Among 12 crystals that contain phosphorus, I look for a maximum zone-centre phonon frequency without LO shift of 488 cm⁻¹ within 6 cm⁻¹. Each candidate is calculated in turn with r2SCAN in the unnamed code. I start from the volume per atom values of the candidates, known from earlier calculations and collected in the following table.

| candidate | structure | volume per atom (Å³) |
|---|---|---|
| Zn2SiGeP4 | I-4 | 19.398 |
| Ga5As3P2 | R3m | 21.721 |
| NaHgP | P6_3mc | 25.488 |
| Al3InP4 | Pmm2 | 21.712 |
| AlIn3P4 | P3m1 | 24.385 |
| InP | wurtzite | 25.759 |
| Ga3BP3N | Cm | 15.808 |
| AlGa3P4 | P3m1 | 20.341 |
| Al5SbAs3P | R3m | 23.617 |
| AlIn4P5 | R3m | 24.659 |
| AlGa5SbP5 | P3m1 | 21.622 |
| Al2In3P5 | I-4m2 | 23.534 |

Since earlier results for crystals that contain phosphorus mostly pair a larger volume per atom with a lower maximum zone-centre phonon frequency without LO shift, I use the volume per atom to pick which candidate to try.

Ga3BP3N is calculated first and gives 751 cm⁻¹.

The result exceeds the target. I therefore choose Ga5As3P2, whose volume per atom is larger at 21.721 Å³, and obtain 376 cm⁻¹.

From a linear estimate based on the last two results, I expect the target near a volume per atom of 19.955 Å³. The nearest remaining candidate is AlGa3P4, at 20.341 Å³, which yields 451 cm⁻¹.

The last two results, joined by a straight line, place the target at a volume per atom of roughly 19.660 Å³. I take Zn2SiGeP4, whose volume per atom of 19.398 Å³ is closest, and obtain 472 cm⁻¹.

I conclude the search after four runs without finding the wanted crystal. The search rule, together with the computed values, places the required volume per atom between 15.808 Å³ and 19.398 Å³, and none of the candidates not yet tried lies there. Of all results, the value for Zn2SiGeP4, 472 cm⁻¹, came closest.